Search for a specific maximum zone-centre phonon frequency without LO shift among crystals that contain carbon

Among 12 crystals that contain carbon, I looked for one with a maximum zone-centre phonon frequency without LO shift of 1140.19 cm⁻¹ (within 40.00 cm⁻¹), calculating candidates one by one with HSE06+D3 in VASP 6.6.1. Below, the candidates are listed with their mean atomic mass, known in advance.

<table>
<tr><th>candidate</th><th>structure</th><th>mean atomic mass (u)</th></tr>
<tr><td>AuCN</td><td>P6mm</td><td>74.3</td></tr>
<tr><td>H3CF</td><td>P2_1/c</td><td>6.8</td></tr>
<tr><td>CO2</td><td>Pbcn</td><td>14.7</td></tr>
<tr><td>CO</td><td>Pnma</td><td>14.0</td></tr>
<tr><td>CO2</td><td>Pnma</td><td>14.7</td></tr>
<tr><td>H4CSN2</td><td>Pnma</td><td>9.5</td></tr>
<tr><td>CO2</td><td>Pa-3</td><td>14.7</td></tr>
<tr><td>Au2C2SN2O</td><td>Pm</td><td>61.8</td></tr>
<tr><td>CO2</td><td>Cmce</td><td>14.7</td></tr>
<tr><td>CO2</td><td>P4_2/mnm</td><td>14.7</td></tr>
<tr><td>Te2C</td><td>Pa-3</td><td>89.1</td></tr>
<tr><td>C11F7</td><td>C2/m</td><td>14.7</td></tr>
</table>

The choice of the next candidate is guided by earlier results for crystals that contain carbon, in which a higher mean atomic mass mostly coincided with a lower maximum zone-centre phonon frequency without LO shift.

1. For the first candidate, CO2 (Cmce), the maximum zone-centre phonon frequency without LO shift comes out as 2452.30 cm⁻¹.
2. Since the result is above the target, I chose a crystal with a higher mean atomic mass, namely AuCN (74.3 u), which gave 2362.26 cm⁻¹.
3. That is too high, so the next candidate should have a higher mean atomic mass: Te2C, at 89.1 u. It gave 1132.28 cm⁻¹.

This is the crystal in question, and the search ends after three runs.